For Si (diamond), the biaxial strain in the (111) plane is sought at which the mean nearest-neighbour distance comes to 2.3346 Å within 0.0020 Å. The runs use PBEsol in ABINIT. Calculations are available only at the following settings: -2.4, -1.2, 0, +1.2 and +2.4 %.

The search begins at +2.4 %, with a result of 2.3559 Å. Because stretching a crystal usually moves its atoms apart and the value so far is too high, +1.2 % is the setting to try next. It gives 2.3546 Å. Still short of the target, the next run goes further, to 0 %, and yields 2.3529 Å. The change was in the right direction but too small. Going on to -2.4 % gives 2.3172 Å. A straight line through the last two runs reaches the target at about -1.2 %. The nearest available setting, -1.2 %, gives 2.3346 Å. The target of 2.3346 Å is thus met within the tolerance, and the search stops here.